### Identifying a crystal of specified density among crystals that contain oxygen

The question addressed is which of 15 crystals that contain oxygen reaches a density of 4.38 g/cm³, within 0.20 g/cm³. The density is obtained candidate by candidate from rev-vdW-DF2 calculations in VASP. The mean atomic mass of each candidate is already known and is listed below.

```
candidate   structure  mean atomic mass (u)
FeH2O2           C2/m                  18.0
GeSnO3            R-3                  47.9
MgCuO2         P4/nmm                  30.0
TiGeO3           P4mm                  33.7
WMoBr4O4           Pm                  66.3
N2ClO            R-3m                  19.9
PbO         rock salt                 111.6
Al2Ge4O11         P-1                  30.6
Mo3TeO12           Pm                  38.0
GeSiO3            R-3                  29.7
ZnPtO2         P4/nmm                  73.1
ZnSnPb2O4        I4mm                  82.8
CuGe2Pb3O6       P4mm                  77.2
InAgO            Pma2                  79.6
Ba3PbO4          Amm2                  85.4
```

Among crystals that contain oxygen, a higher mean atomic mass has in earlier results mostly gone with a higher density, and the selection is guided accordingly.

Starting with Mo3TeO12, one obtains a density of 5.03 g/cm³.

The value is above the target. A lower mean atomic mass is therefore sought, and GeSiO3 (29.7 u) is calculated next, giving 3.99 g/cm³.

A straight line through the last two results puts the target at a mean atomic mass of about 32.8 u. Of the remaining candidates, TiGeO3 comes closest, at 33.7 u, and gives 4.43 g/cm³.

This result matches the target within the tolerance, so the crystal is the one being looked for. The search required three runs.